## A search of crystals that contain gallium for a given mean nearest-neighbour distance

Among 10 crystals that contain gallium, one with a mean nearest-neighbour distance of 1.5772 Å, within 0.0300 Å, is sought. Calculations use PET-MAD-S 1.6 in UPET 0.3.1, one candidate per run.

Known mean atomic mass for all candidates is listed below.

| candidate | structure | mean atomic mass (u) |
|---|---|---|
| Ga2Pt6Ge | P-6 | 154 |
| Ga4AsP2N | R3m | 54 |
| GaSb | rock salt | 96 |
| GaIn4Sb5 | R3m | 114 |
| Sc3GaN4 | I4/mmm | 33 |
| LaGaPd2Sb | Pma2 | 109 |
| Ga2InB2P5 | I-4m2 | 43 |
| GaPO4 | I-4 | 27 |
| Sc4GaN5 | I4/m | 32 |
| GaAg2BS4 | I-4 | 53 |

Earlier results for crystals that contain gallium mostly pair a higher mean atomic mass with a larger mean nearest-neighbour distance. The next candidate is chosen on that basis.

The search starts with GaSb: mean nearest-neighbour distance is 2.8697 Å. To bring the value down, GaPO4 (mean atomic mass 27 u, so lower) is tried: 1.5833 Å. With this result inside the tolerance, this crystal is the answer. The search ends.